We look among 9 crystals of four elements for one with an effective electron mass of 0.09 mₑ, to within 0.02 mₑ. Each candidate is calculated separately with PBEsol in VASP. The minimum direct gaps of the candidates, known from earlier calculations, are as follows:

```
candidate   structure  minimum direct gap (eV)
Al2GaB3N6        P31m                    3.966
Al2InSb2As      I-4m2                    0.344
B8SbAsP6         Amm2                    1.063
MgAl4PbO8       F-43m                    2.868
LiInSn2O6          R3                    2.049
BaLi3GaTe4      P-43m                    1.246
KLiHgTe2        I-4m2                    0.524
KLiCu2Te2       P-3m1                    0.840
LuAlGa2Se6         R3                    0.562
```

Among crystals of four elements, a larger minimum direct gap has mostly gone with a larger effective electron mass in earlier results, and this guides which candidate to try next. We start with BaLi3GaTe4. It gives 0.36 mₑ. That is above the target, so the next candidate should have a smaller minimum direct gap: LuAlGa2Se6, whose minimum direct gap is 0.562 eV. It gives 0.10 mₑ. This crystal meets the target of 0.09 mₑ within the tolerance, so it is the one we were looking for, found after two runs.